The task is to find, among 9 crystals of two elements, a crystal with a maximum zone-centre phonon frequency without LO shift of 315.41 cm⁻¹ to within 20.00 cm⁻¹. Each candidate is calculated in turn with PBEsol in Quantum ESPRESSO. For each candidate, the mean atomic mass is already available, as shown in the following table.

| candidate | mean atomic mass (u) |
|---|---|
| TiRu (P4/nmm) | 74.47 |
| SiC (wurtzite) | 20.05 |
| YF3 (ReO3 type) | 36.48 |
| SiGe (zinc blende) | 50.36 |
| ZrMo2 (cubic Laves) | 94.37 |
| GeS (R3m) | 52.34 |
| MgCd (Fd-3m) | 68.36 |
| CdN2 (I4/mmm) | 46.81 |
| CoCu (CsCl type) | 61.24 |

The choice of candidates was guided by earlier results for crystals of two elements, in which a higher mean atomic mass mostly came with a lower maximum zone-centre phonon frequency without LO shift.

Starting with YF3, the calculated maximum zone-centre phonon frequency without LO shift is 419.65 cm⁻¹. With the result too high, the search moves to CdN2, whose mean atomic mass of 46.81 u is higher, and obtains 2390.27 cm⁻¹. The result for CdN2 runs against the rule of thumb and away from the target, indicating that the mean atomic mass does not fully determine it. The search proceeds. To bring the result down, we choose a crystal with a higher mean atomic mass, ZrMo2 at 94.37 u, which gives 335.31 cm⁻¹. Its value matches the target of 315.41 cm⁻¹ within the tolerance, so this crystal is the one the search was looking for.